The share of P replaced by As is to be found at which Ca2PI (R-3m) has a Debye temperature of 245.5 K, within 2.0 K. Calculations are done with PBEsol in VASP. Runs are restricted to the settings 0, 33.3, 66.7 and 100 %.

The first run is made at 33.3 %. Result: 267.3 K. This is too high. With one run, the direction is not yet known, so a second run is made at 66.7 %, giving 256.6 K. The step went the right way and fell short, so 100 % is tried next. It gives 246.9 K. With this, the target of 245.5 K is matched within the tolerance. The search ends here.

The runs are collected in the following table, in the order in which they were carried out.

| share replaced (%) | elastic Debye temperature (K) |
|---|---|
| 33.3 | 267.3 |
| 66.7 | 256.6 |
| 100 | 246.9 |